## Screening crystals of three elements for a target mean nearest-neighbour distance

We sought, among 13 crystals of three elements, a crystal with a mean nearest-neighbour distance of 1.876 Å to within 0.030 Å. Candidates were calculated one after another with vdW-DF-cx using SIESTA 5.4.2.

For all candidates, the mean atomic mass is known in advance, as listed below.

```
candidate  structure  mean atomic mass (u)
Pd2BiAs        P-6m2                 124.2
MgSnO2          P4mm                  43.8
ZrHfCl8          P-1                  55.3
WMoSe4         P-3m1                  99.3
LiAgCl2          R3m                  46.4
Zr2Se3S         P3m1                  75.2
Cu4Te3Se        P4mm                  89.5
Li2GaRh        F-43m                  46.6
Ca3CdF8        Pm-3m                  32.1
Cu2SnSb        P-6m2                  91.9
HfSiO4        P2_1/c                  45.1
AlPN2          P-6m2                  21.5
MgSc3C         Pm-3m                  34.2
```

The choice of candidates was guided by earlier results for crystals of three elements, in which a higher mean atomic mass mostly goes with a larger mean nearest-neighbour distance.

The first candidate, Pd2BiAs, gives a mean nearest-neighbour distance of 2.691 Å.

With the value above the target, the search moved to HfSiO4, a crystal with a lower mean atomic mass (45.1 u), which gives 1.838 Å.

Linear estimation from the two most recent results points to a mean atomic mass of about 48.6 u. Among the remaining crystals, Li2GaRh, with 46.6 u, is closest and gave 2.593 Å.

To lower the result, we selected a crystal with a lower mean atomic mass: LiAgCl2, at 46.4 u. Its calculation yields 2.441 Å.

The search concluded without a match. On the basis of the results obtained and the rule that guided the selection, the desired crystal should have a mean atomic mass between 45.1 u and 46.4 u, but none of the untried candidates falls within this interval. The closest result was that of HfSiO4, at 1.838 Å.